At which strain along [110] under uniaxial stress does the transverse strain of CuAgSn (I4/mmm) reach −0.36 %, within 0.08 %? Calculations with PBE in VASP answer the question. Calculations are available only at -2.4, -1.2, +1.2 and +2.4 %.

A first run at −2.4 % yields 0.83 %. The value found up to this point is too high. A crystal that is stretched in one direction usually shrinks across it, so the search moves to −1.2 %, where the result is 0.39 %.

Drawing a straight line through the last two results puts the target near +0.8 %. The run is made at +1.2 %, the nearest available setting, and gives −0.36 %. The target is reached within the tolerance, and the search finishes here.

For reference, the runs are summarized below in the order in which they were performed.

```
strain (%)  transverse strain (%)
−2.4                         0.83
−1.2                         0.39
1.2                         −0.36
```